For 14 crystals that contain indium, MACE-MPA-0 calculations in MACE determine the maximum zone-centre phonon frequency without LO shift one crystal at a time until one matches 299 cm⁻¹ within 20 cm⁻¹. The table below shows the mean nearest-neighbour distance of each candidate, as found in earlier calculations.

| candidate | structure | mean nearest-neighbour distance (Å) |
|---|---|---|
| Al2InSb2As | Cm | 2.5880 |
| AlInBiAs | P3m1 | 2.6694 |
| Li2ScInS4 | P222_1 | 2.4697 |
| AlInAsP | Pmn2_1 | 2.4440 |
| AlInCoRu | P4mm | 2.6043 |
| LaScInBiO6 | Pm | 2.1428 |
| Ga3InBi4 | Cm | 2.7871 |
| In3Sb2As | Imm2 | 2.7484 |
| LiIn | CsCl type | 2.9388 |
| InAuPtSn | F-43m | 2.9752 |
| InNi2Sn | Heusler | 2.7390 |
| GaInB2N4 | P2/m | 1.5563 |
| In2CuSnO6 | P-6m2 | 2.0332 |
| InTl2AgCl6 | P-3m1 | 2.7159 |

For crystals that contain indium, earlier results link a larger mean nearest-neighbour distance to a lower maximum zone-centre phonon frequency without LO shift in most cases, and the choice of the next candidate follows this trend.

1. For GaInB2N4, the first candidate, the calculation yields 1711 cm⁻¹.
2. To bring the value down, the next candidate is LiIn, with a larger mean nearest-neighbour distance of 2.9388 Å. It gives 281 cm⁻¹.

That matches the target of 299 cm⁻¹ within the tolerance, and the search ends after two runs.